This section reports on a search among 11 elemental crystals for one with a transverse speed of sound of 1.907 km/s, with a tolerance of 0.300 km/s. Each candidate is calculated in turn with rev-vdW-DF2 in VASP. The table below records the mean nearest-neighbour distance of the candidates, taken from earlier calculations.

| candidate | structure | mean nearest-neighbour distance (Å) |
|---|---|---|
| Au | fcc | 2.9149 |
| Ag | fcc | 2.8966 |
| Ru | fcc | 2.6769 |
| Ge | diamond | 2.4789 |
| Sn | diamond | 2.8624 |
| W | bcc | 2.7388 |
| C | diamond | 1.5452 |
| Fe | bcc | 2.4310 |
| Ni | fcc | 2.4686 |
| Be | hcp | 2.2090 |
| Cu | fcc | 2.5488 |

Within elemental crystals, earlier results suggest that the transverse speed of sound is mostly lower where the mean nearest-neighbour distance is larger. The candidates are chosen with this in mind. The first candidate is Cu, whose transverse speed of sound comes out as 2.404 km/s. As the value is too high, the search moved to a larger mean nearest-neighbour distance, taking W (2.7388 Å). The outcome was 2.798 km/s. Contrary to the guiding tendency, W led away from the target, which suggests that factors other than mean nearest-neighbour distance play a part. Further candidates are examined below. Because the result is too high, a candidate with a larger mean nearest-neighbour distance followed, namely Ag with 2.8966 Å. The calculated value is 1.725 km/s. The search ends with Ag, whose value of 1.725 km/s satisfies the target of 1.907 km/s. In total, three runs were required.